Finding the number of layers that gives SnSe2 (CdI2 type) a chosen ionisation energy

We want to know at which number of layers the ionisation energy of SnSe2 (CdI2 type) comes to 6.27 eV, allowing a deviation of 0.01 eV. Calculations with r2SCAN+rVV10 in VASP give the answer. Note the two steps: the structures were relaxed with PBE+D3(BJ), and the properties were calculated afterwards with a different method. You may choose only among 1, 2, 3 and 5 layers, since no other settings can be run.

We start at 3 layers. This gives 6.24 eV.

The value is below the target. With only one run, the direction is not yet known, so we try 2 layers next, which gives 6.27 eV. With this result close enough to 6.27 eV, the search ends after two runs.